## Locating a required density among crystals of space group P-62m

Calculations with PBE in the unnamed code are used to find which of 16 crystals of space group P-62m has a density of 7.94 g/cm³ to within 0.30 g/cm³, treating one candidate at a time.

For all candidates, the mean atomic mass is available beforehand, as listed below.

```
candidate    mean atomic mass (u)
Ni6Pb2B                        86
Ti3Ni3SiGe2                    55
LaInPd                        120
CrNiAs                         62
Sc8Te                          54
Mn3Co3Sb2As                    73
LaInPt                        150
Ta2NbN3                        83
Mn3Ni3AsP2                     53
CrCuAs                         63
AlNi6Sn2                       69
ZrTa2N3                        83
Lu3Sc5Se                       92
FeCo2MoP2                      55
LiMgP                          21
LaInAu                        150
```

Among crystals of space group P-62m, earlier results indicate that a higher mean atomic mass mostly goes with a higher density. The search uses this as a guide.

1. The first calculation concerns Lu3Sc5Se. Its density comes out at 6.16 g/cm³.
2. Because the result lies below the target, the choice falls on a crystal with a higher mean atomic mass, namely LaInPd (120 u). The calculated value is 8.12 g/cm³.

With this result inside the tolerance, the search identifies this crystal as the one sought.